Pb3Se2S (Immm): the biaxial strain in the (001) plane is sought at which the minimum direct gap equals 0.78 eV within 0.01 eV. Runs use HSE06@PBE in GPAW 26.7.0. All crystal structures come from a prior relaxation with PBE. Runs are available only at -1.2, 0, +1.2 and +2.4 %.

First run, at −1.2 %: 0.69 eV. The first run used the setting at one end of the range, and its value came out too low. That leaves only the settings on one side, so +1.2 % is tried next. It gives 0.83 eV.

A straight line through the last two runs reaches the target at about +0.3 %. The nearest available setting, 0 %, gives 0.77 eV. The target is 0.78 eV, and this result is within tolerance. The search ends after three runs.